A target bulk modulus sought across crystals that contain oxygen

The question considered is which of 12 crystals that contain oxygen reaches a bulk modulus of 98.54 GPa, with a tolerance of 5.00 GPa. The bulk modulus is computed candidate by candidate, with MACE-MPA-0+D3(BJ) in MACE.

Each candidate's volume per atom has already been calculated. The values are given in the table below.

| candidate | structure | volume per atom (Å³) |
|---|---|---|
| Y2TaNbO8 | P2 | 12.451 |
| ScTaSi2O8 | I-4m2 | 10.583 |
| Si2GeSnO8 | Cmm2 | 9.363 |
| Ba2BiSbO6 | Fm-3m | 16.115 |
| SnSiO4 | P-3m1 | 22.085 |
| Ba3ZrHf2O9 | Cmmm | 14.814 |
| LiBrO3 | R3m | 16.577 |
| MgHfIn6O12 | C2 | 15.102 |
| ZrGeO4 | I-4m2 | 12.772 |
| Mg3ZnSi2Ge2O12 | P1 | 10.738 |
| Si3GeN4O2 | P1 | 12.352 |
| BaSrHf2O6 | Fm-3m | 14.311 |

The search draws on a tendency seen in earlier results for crystals that contain oxygen, where those with a larger volume per atom mostly have a lower bulk modulus. The search starts with Y2TaNbO8, which gives 149.39 GPa. To bring the result down, a crystal with a larger volume per atom is chosen, namely MgHfIn6O12 at 15.102 Å³, and it yields 96.36 GPa. The result is close enough to 98.54 GPa, so this is the crystal that was looked for. The search took two runs.